The aim here is to find the shear strain between [110] and [001] for which CaF2 (fluorite) has a minimum optical phonon frequency of 257 cm⁻¹, to within 1 cm⁻¹. Calculations were carried out with the unnamed plane-wave code at the r2SCAN level. Runs are available at 0, +1.12, +2.25 and +3.38 % and at no other settings.

A calculation at 0 % gives a value of 262 cm⁻¹.

Since the first run was made at an extreme setting and the value obtained was too high, the remaining settings all lie on one side. Of these, +2.25 % is the next, and it gives 251 cm⁻¹.

The last two values, joined by a straight line, point to about +1.0 %. Since +1.12 % is the closest available setting, it was used next and gives 257 cm⁻¹.

This lies within the tolerance, and the search ends here.